# Adjusting the biaxial strain in the (001) plane to set the minimum direct gap of Be2Cd3Se4S (I-4m2)

This section describes a search: at which biaxial strain in the (001) plane does the minimum direct gap of Be2Cd3Se4S (I-4m2) come to 1.94 eV, within 0.01 eV? The calculations were done with HSE06, using VASP. Keep in mind that calculations can be run only at -3, -1.5, 0, +1.5 and +3 %, so the answer has to be one of these settings.

A first run at 0 % yields 2.00 eV. The result lies above the target, but a single run says nothing about the direction. A second run at +3 % gives 2.08 eV. The last step went the wrong way, so we try -1.5 %, on the other side. It gives 1.94 eV. With this result inside the tolerance, the search is complete. It took three runs in total.